The study seeks the pressure at which ZnAu2SiS4 (I-42m) has a lattice parameter c of 11.68 Å, within 0.01 Å. We run r2SCAN in VASP to find it. Runs are available at 0, 2, 4 and 6 GPa and at no other setting.

We start at 4 GPa and obtain 11.58 Å.

It is known that pressure usually shortens the lattice parameters. As the present result is too low, the search continues with 0 GPa and finds 11.67 Å. The value is close enough to the target, so the search concludes after two runs.